The pressure required for LiI (rock salt) to have a Poisson's ratio of 0.241, within a tolerance of 0.002, is found through a series of PBEsol calculations in VASP. Calculations are available only at the settings 0, 1.5, 3 and 6 GPa.

The first run, at 0 GPa, gives 0.228.

The value from the first run, made at the end of the available range, is too low. The search accordingly moves to the settings that remain on one side, beginning with 3 GPa, which gives 0.246.

A linear estimate from the last two results places the target near 2.2 GPa. The closest setting available, 1.5 GPa, yields 0.238.

The search concludes without success. The target of 0.241 lies between the values for the adjacent settings 1.5 GPa and 3 GPa, and both miss it by more than the tolerance. The closer value, 0.238, belongs to 1.5 GPa. A linear estimate puts the required setting at about 2.1 GPa.